This search looks for the biaxial strain in the (111) plane that gives GaAs (zinc blende) a phonon-limited hole mobility at 300 K of 966 cm²/(V s). The tolerance is 40 cm²/(V s). Each run uses PBEsol in Quantum ESPRESSO. Mobilities combine HSE06 bands (VASP) with GGA electron–phonon couplings (Quantum ESPRESSO). The search is limited to -4.5, -3, -1.5 and 0 %. Runs cannot be made at any other setting.

The first run is at 0 %. It gives 400 cm²/(V s).

The first run used the setting at one end of the range. Its value was too low. Only settings on one side remain. The next run uses -1.5 %. It gives 754 cm²/(V s).

The last two runs suggest, on a straight line, a setting of about -2.4 %. The nearest available one is -3 %. At -3 %, the value is 975 cm²/(V s).

This is within the tolerance. The search ends.